Among 12 films with (010) faces that contain molybdenum, a density of states near the Fermi level of 1.04 states/eV per atom (tolerance 0.02 states/eV per atom) is sought. Each candidate is calculated in turn with PBE using GPAW 26.7.0.

Candidates and their mean nearest-neighbour distance, from prior calculations:

```
candidate        crystal structure                    film  mean nearest-neighbour distance (Å)
TiMoSi2(010)                     –  8 Å, Mo at the surface                                 2.64
Mo2C(010)                     Pbcn                   6.1 Å                                 2.07
Ta2WMoSi8(010)                Cmm2                   8.0 Å                                 2.55
W2Mo(010)                     Cmmm                  14.3 Å                                 2.70
TiAl6Mo(010)                  C2/m                   3.8 Å                                 2.62
W2MoSi3Ge3(010)                 Cm                   7.0 Å                                 2.56
NbWMoC3(010)                  Amm2                   5.9 Å                                 2.10
NbMo(010)                     Cmmm                   9.2 Å                                 2.73
W3MoSi8(010)                  Cmmm                  11.8 Å                                 2.57
Mo2AsP(010)                 Pmc2_1                   6.4 Å                                 2.39
MoGeO4(010)                   Cmmm                   6.7 Å                                 1.89
TaMo(010)                     Cmmm                   7.0 Å                                 2.75
```

For films with (010) faces that contain molybdenum, previous results link a larger mean nearest-neighbour distance to a higher density of states near the Fermi level in most cases, which informs the next choice.

First calculated: NbMo(010), at 0.91 states/eV per atom. This is too low, so the next candidate has a larger mean nearest-neighbour distance: TaMo(010), with 2.75 Å. It gives 1.03 states/eV per atom. This is the crystal sought, and the search ends.